The aim here is to find the biaxial strain in the (0001) plane at which Sc2InN3 (P-3m1) has a band gap of 0.996 eV, to within 0.004 eV. The runs were done with LDA in SIESTA. Structures were relaxed with PBE first, and the properties were then calculated on those fixed structures with a different method. Calculations are available only at the following settings: -0.8, 0, +0.8 and +1.6 %.

At 0 %, the starting point, the result is 0.927 eV. That is too low, and one run alone does not show which way to move, so a second run was made at +0.8 %. It gives 0.986 eV. That moved toward the target without reaching it. Going further, to +1.6 %, gives 0.996 eV. That is close enough to the target of 0.996 eV, and the search ends.